CaHf2O5 (Cmcm): the biaxial strain in the (001) plane that gives a chosen volume per atom

This section asks which biaxial strain in the (001) plane gives CaHf2O5 (Cmcm) a volume per atom of 14.38 Å³, within 0.03 Å³, and answers it with r2SCAN calculations in VASP 6.6.1. Calculations can be done at -1.5, -0.75, 0, +0.75 and +1.5 % and at no other setting.

Starting at +1.5 %, the result is 14.64 Å³. It is known that stretching a crystal usually gives it more volume. With the current value too high, the search continues at 0 %, which yields 14.38 Å³. This is within the tolerance, and the search ends.